# Adjustment of the biaxial strain in the (0001) plane for a chosen density of Ru4SiGe3 (R3)

I searched for the biaxial strain in the (0001) plane at which the calculated density of Ru4SiGe3 (R3) equals 9.64 g/cm³ within 0.01 g/cm³. All runs used PBE in VASP. Only a fixed set of settings could be run, namely -1.5, -1, -0.5 and 0 %.

The starting point was 0 %, where the value came out as 9.44 g/cm³. It is known that stretching a crystal usually lowers its density. Because the current value was too low, this pointed to -0.5 % as the next setting, and the run there gave 9.50 g/cm³. A linear estimate from the last two results puts the target near -1.67 %. I used the closest available setting, -1.5 %, which gave 9.63 g/cm³. The result meets the target of 9.64 g/cm³ within the tolerance, which ended the search after three runs.

The complete sequence of runs is given below.

```
strain (%),density (g/cm³)
0,9.44
-0.5,9.50
-1.5,9.63
```